To identify a crystal with a band gap of 1.4 eV (tolerance 0.2 eV) among 9 crystals that contain scandium, LDA calculations were run in SIESTA for one candidate at a time. For each candidate, the formation energy was already available from earlier calculations and is listed here.

```
candidate         formation energy (eV/atom)
Sc2Ge2O7 (C2/m)                        −2.84
ScAgSeS (Cc)                           −1.08
ScTaO4 (Pc)                            −3.70
ScTaO4 (P2/c)                          −3.66
Sc3CoC4 (Immm)                         −0.60
Sc2AlInN4 (P3m1)                       −1.60
ScGe3BiTe6 (R3m)                       −0.35
Mg2ScTa (Pmm2)                          0.26
ScGa3O6 (Cm)                           −2.61
```

Among crystals that contain scandium, earlier results showed that the band gap was mostly smaller where the formation energy was higher, and candidates were chosen accordingly. The first candidate was ScGa3O6, for which the band gap came out as 2.8 eV. As the last result was too high, the search moved to a higher formation energy and took Sc2AlInN4 (−1.60 eV/atom), giving 2.0 eV. According to a linear estimate, the target corresponded to a formation energy of about −0.84 eV/atom. The next candidate was Sc3CoC4 (−0.60 eV/atom), which gave 0.0 eV. A linear estimate from the two most recent results put the target near a formation energy of −1.30 eV/atom. The closest remaining candidate was ScAgSeS, with −1.08 eV/atom, which yielded 1.5 eV. This value agreed with the target of 1.4 eV within the tolerance, and the crystal was taken as the one sought.